**Search among crystals of space group P4/mmm by Debye temperature**

Sought is the one among 10 crystals of space group P4/mmm whose Debye temperature equals 324 K within 10 K. Each candidate is calculated in turn with MACE-MPA-0 using MACE 0.3.16. Already available for all candidates is the mean atomic mass, listed here.

\begin{tabular}{lr}
\hline
candidate & mean atomic mass (u) \\
\hline
FeCoNi2 & 58.0 \\
Mn2CoNi & 56.9 \\
Ba2TaAlO6 & 57.9 \\
MgFeCo2 & 49.5 \\
Fe8Co7Ni & 57.4 \\
SrCo2AsP & 62.3 \\
SrNb2PbO6 & 57.7 \\
ZnNiRu2 & 81.6 \\
InAgPt6 & 174.1 \\
Cs2AuPI6 & 125.5 \\
\hline
\end{tabular}

Among crystals of space group P4/mmm, a higher mean atomic mass has mostly gone with a lower Debye temperature in earlier results, and the search uses this as a guide.

The search begins with Mn2CoNi, which gives 472 K. For ZnNiRu2, chosen for its higher mean atomic mass of 81.6 u after a result that was too high, the calculation gives 325 K. Since the result falls within the tolerance of the target, this crystal is the answer and the search ends.